The question now is which of 10 crystals that contain gallium has a band gap of 1.9 eV, to within 0.1 eV. I calculate the band gap with revPBE+D3(BJ) in Quantum ESPRESSO 7.5, one candidate at a time. These values rest on structures that had already been relaxed, using PBEsol rather than the present method.

I already know the mean atomic mass of all candidates. Here it is:

```
candidate    structure  mean atomic mass (u)
Ga2CS              R3m                    46
GaInSb2           P3m1                   107
Ga4AsN3          P-43m                    49
Ga3B3Sb4As2         Cm                    73
Ga4SbAs2P         P3m1                    73
Ga2InSbAs2        Imm2                    88
Al2GaAs3          Imm2                    58
Al2Ga3BN6           Cm                    30
AlGa2In3N6        P31m                    50
AlGaInAs3         P3m1                    73
```

For crystals that contain gallium, I know from earlier results that the band gap mostly falls as the mean atomic mass rises. Where I need a smaller band gap, I pick a candidate whose mean atomic mass is higher. For Ga3B3Sb4As2, the first candidate, I find 0.0 eV. The result is too low. The next candidate should have a lower mean atomic mass, so I take Al2Ga3BN6, with 30 u, and obtain 3.1 eV. A linear estimate from the last two runs gives a mean atomic mass of about 47 u. The closest candidate still available is Ga2CS, at 46 u, and it comes out at 1.0 eV. After three runs, I have to stop the search here. From the results so far and the rule that guided it, the crystal I want should have a mean atomic mass between 30 u and 46 u, but none of the candidates I have not yet tried falls in that range. The closest I came was Ga2CS, with 1.0 eV.